Worked example: searching crystals that contain gallium for a target band gap

Here is a search problem. Which of these 9 crystals that contain gallium has a band gap of 2.98 eV to within 0.10 eV? We answer it with the unnamed code at the r2SCAN level, one candidate after another. The structures used here were relaxed beforehand with PBEsol.

The table below gives the mean atomic mass of each candidate, which is known beforehand.

| candidate | mean atomic mass (u) |
|---|---|
| AlGa3Sb4 (Pm) | 90.4 |
| AlGaCu2Se4 (I-4) | 67.5 |
| AlGaIn2As4 (Cm) | 78.3 |
| AlGaCO (P3m1) | 31.2 |
| ScAlGaN3 (P3m1) | 30.6 |
| AlGaS3 (R-3) | 38.6 |
| Al2Ga3InAs4P2 (P1) | 61.6 |
| BaZnGaPt (R3m) | 116.9 |
| GdAl2GaO6 (Cm) | 37.7 |

To choose the next candidate, we use a trend from earlier results for crystals that contain gallium: where the mean atomic mass is higher, the band gap is mostly smaller.

The first candidate is AlGaIn2As4. Its band gap comes out as 0.74 eV.

This is too low, so a crystal with a lower mean atomic mass is chosen next: ScAlGaN3, with a mean atomic mass of 30.6 u. It gives 3.02 eV.

That matches the target of 2.98 eV, so the search ends with this crystal.